The target is a distance to the site's neighbours of 2.4730 Å for SiS2 (P2_1/c), with a tolerance of 0.0050 Å. The share of Si replaced by In is varied, and each setting is calculated with HSE06+D3(BJ) in the unnamed code. Only the values 0, 6.25, 12.5 and 25 % can be sampled in the calculations.

The first run, at 6.25 %, gives 2.4509 Å. The value is too low. A second run, at 0 %, is needed to see which way to go. It gives 2.1246 Å. The step was in the wrong direction. Going the other way, to 12.5 %, gives 2.4640 Å. The last change helped but fell short. At 25 %, further along, the result is 2.4764 Å. This result lies close enough to the target of 2.4730 Å. The search stops after four runs. Interpolation between the runs gives about 21.57 % for a value of exactly 2.4730 Å.